### Pressure as a means to set the minimum direct gap of ZrSiC2 (Cm)

The target is a minimum direct gap of 0.30 eV ± 0.01 eV for ZrSiC2 (Cm). The required pressure is found from PBE runs in GPAW. The accessible settings are restricted to 0, 1.5, 3 and 6 GPa.

A first calculation at 0 GPa yields 0.34 eV. The first run, at an extreme setting, gave a value too high, so only settings on one side remain. 1.5 GPa is next and gives 0.32 eV. Linear estimation puts the target at about 3.0 GPa. The nearest setting available is 3 GPa, giving 0.30 eV. This is within tolerance, and the search ends.